We ask at which biaxial strain in the (0001) plane the volume per atom of Mg2SiGeO6 (R3) reaches 9.73 Å³ within 0.01 Å³, and answer this with rigid-ion Morse calculations in LAMMPS. We compute this quantity only at 0, +0.5, +1 and +1.5 %.

The search begins at +1.5 %, which yields 9.79 Å³. With the current value too high, we turn to +0.5 %, because stretching a crystal usually gives it more volume. This run yields 9.65 Å³. From a linear estimate, the target lies at about +1.07 %. The nearest setting we can use is +1 %, and it yields 9.72 Å³. The result meets the tolerance, and no further runs are needed.

The following table collects every run in the order we carried it out.

\begin{tabular}{lr}
\hline
strain (\%) & volume per atom (Å³) \\
\hline
1.5 & 9.79 \\
0.5 & 9.65 \\
1 & 9.72 \\
\hline
\end{tabular}